# Dependence of the film height of HfSn2SeS5 (single layer) on biaxial strain in its plane

The biaxial strain in its plane is varied until the calculated film height of HfSn2SeS5 (single layer) comes within 0.01 Å of 3.08 Å. All runs use PBEsol in GPAW. Runs are restricted to the settings -1.5, -0.75, 0, +0.75 and +1.5 %.

The search begins at 0 %, where the result is 3.13 Å. The result exceeds the target, but one run does not indicate the direction of change. A second run at -1.5 % gives 3.19 Å. The straight line through the two most recent points crosses the target at about +1.25 %. A run at +1.5 %, the nearest available setting, gives 3.08 Å. This result lies within the tolerance, and the search ended.